The task is to find, among 10 crystals that contain arsenic, one with an effective electron mass within 0.01 mₑ of 0.40 mₑ. Each candidate requires a separate PBEsol calculation in GPAW.

Values of band gap for the candidates, from earlier calculations:

| candidate | band gap (eV) |
|---|---|
| Al4In2As3P3 (P3m1) | 0.89 |
| K8ZnHgAs2P2 (Pm) | 0.84 |
| ZnSiAsP (P-4) | 1.07 |
| Sr2Mg3As2O2 (I4/mmm) | 1.21 |
| Cu6Hg3As4S12 (R3) | 0.38 |
| Al3InSb2As2 (Fmm2) | 0.50 |
| YAs3O8 (Cm) | 1.25 |
| NaLi5As2 (P3m1) | 0.77 |
| Al6SbAs5 (P3m1) | 0.51 |
| Al2GaSbAs2 (I-4m2) | 0.92 |

In earlier results for crystals that contain arsenic, the effective electron mass mostly rises with the band gap: a larger band gap goes with a larger effective electron mass. The candidates are chosen accordingly.

1. Starting with YAs3O8, the calculated effective electron mass is 1.70 mₑ.
2. Too high. Next: Cu6Hg3As4S12, with a smaller band gap (0.38 eV). Result: 0.09 mₑ.
3. A straight line through the last two results puts the target at a band gap of about 0.55 eV. Of the crystals left, Al6SbAs5 comes nearest, with 0.51 eV, and gives 0.32 mₑ.
4. Since the value lies below the target, K8ZnHgAs2P2 is chosen for its larger band gap of 0.84 eV. It yields 0.26 mₑ.
5. The result for K8ZnHgAs2P2 does not follow the rule of thumb and moves away from the target. The band gap alone does not govern the outcome. The search continues. Since the value lies below the target, Al4In2As3P3 is chosen for its larger band gap of 0.89 eV. It yields 0.40 mₑ.

With this result the crystal matches the target of 0.40 mₑ within the tolerance, and the search stops.